### Tuning the strain normal to the plane of Al2InNi (P2/m) by biaxial strain in the (001) plane

This search concerned the biaxial strain in the (001) plane needed for Al2InNi (P2/m) to reach a strain normal to the plane of 2.1 %, within 0.2 %. The strain normal to the plane was calculated with PET-OMAD-S, using UPET 0.3.1. The calculations were restricted to the settings -2.4, -1.2, +1.2 and +2.4 %, and no other values were accessible.

Starting at -1.2 %, the first result was 1.0 %. The result up to this point had been too low. As a crystal that is stretched in a plane usually gets thinner across it, -2.4 % lay on the side that should correct this, and it gave 2.1 %. The search was therefore finished, having reached 2.1 % within the tolerance.